**LiNbS3 (R3c): matching a target volume per atom through the biaxial strain in the (0001) plane**

In this example we wanted to know at which biaxial strain in the (0001) plane the volume per atom of LiNbS3 (R3c) reached 18.6 Å³, within 0.1 Å³. We answered this with PBE calculations in the unnamed code. We restricted ourselves to -4.5, -3, -1.5 and 0 %, because no calculations could be carried out at any other setting.

We began with a run at -1.5 %, which gave 19.3 Å³. At this point the value was too high. We knew that stretching a crystal usually gives it more volume, so we chose -3 % as the next setting, on the side that this pointed to. It gave 18.9 Å³. A straight line through the last two runs reached the target at about -4.1 %. The nearest setting available was -4.5 %, which gave 18.6 Å³. This was within the tolerance, so the search stopped here.